At what pressure does GeO2 (rutile) reach a lattice parameter c of 2.939 Å, within 0.001 Å? Calculations with vdW-DF-cx in SIESTA can answer that, as follows. The set of settings is fixed at 0, 3, 6, 9 and 12 GPa, and runs outside that set are not possible.

The first run, at 9 GPa, gives 2.920 Å.

So far the result is too low, and because pressure usually shortens the lattice parameters, the search moves to 3 GPa. That run gives 2.933 Å.

Fitting a straight line to the last two runs gives roughly 0.2 GPa. Taking the nearest available setting, 0 GPa, the result is 2.939 Å.

This result is close enough to 2.939 Å, and the search ends after three runs.